### Exercise: finding a wanted ionisation energy among films with (11-20) faces

There are 14 candidates, all of them films with (11-20) faces. We want one with an ionisation energy of 5.37 eV, accurate to 0.09 eV. The calculations use PBE, run in VASP 6.6.1. Before starting, we collect the band gap of each candidate. These results come from earlier calculations and appear in the table below.

| candidate | crystal structure | film | band gap (eV) |
|---|---|---|---|
| Hg5Te3Se2(11-20) | R3m | 4.6 Å | 1.189 |
| ScAgS2(11-20) | R3m | 3.8 Å | 1.995 |
| KSbO3(11-20) | R-3 | 11.0 Å | 2.269 |
| GeSnSe2(11-20) | R3m | 8.2 Å | 0.870 |
| LiAlS2(11-20) | R3m | 3.8 Å | 3.542 |
| HgCdTe2(11-20) | R3m | 7.1 Å | 0.991 |
| LaGaO3(11-20) | R-3c | 8.4 Å | 2.569 |
| Cd5Se2S3(11-20) | R-3m | 4.0 Å | 1.075 |
| In5As4N(11-20) | R3m | 4.2 Å | 1.395 |
| NaInF4(11-20) | R-3m | 7.8 Å | 4.093 |
| YSc2AlN4(11-20) | R3m | 4.8 Å | 1.149 |
| AlGaO3(11-20) | R3c | 7.4 Å | 2.145 |
| Cd3TeSeS(11-20) | P3m1 | 6.6 Å | 1.490 |
| InP(11-20) | wurtzite | 8.4 Å | 1.439 |

We can use a trend found in earlier results for films with (11-20) faces. In these crystals, the ionisation energy is mostly higher where the band gap is larger. That guides our choice.

The search begins with ScAgS2(11-20), which gives 5.86 eV. Too high. Next comes Cd3TeSeS(11-20), with a smaller band gap of 1.490 eV. It yields 5.59 eV. We draw a straight line through the last two results. It reaches the target near a band gap of 1.079 eV. The closest candidate left is Cd5Se2S3(11-20) (1.075 eV), which gives 5.37 eV. This lies within the tolerance. The search therefore stops at this crystal.